For GaN (wurtzite), we look for the strain along [11-20] under uniaxial stress that brings the band gap to 1.81 eV, within 0.01 eV. The runs are done with vdW-DF-cx in SIESTA 5.4.2. Runs can only be done at 0, +0.5, +1 and +1.5 %. Nothing in between is available.

The search begins at +1 %, with a result of 1.76 eV. The first value lies below the target. Which way to move is not yet known, so a second run follows at +1.5 %, with 1.73 eV. From a linear estimate through the last two points, the target lies near +0.17 %. The closest available setting, 0 %, yields 1.81 eV. That is close enough to the target of 1.81 eV, so the search stops here after three runs.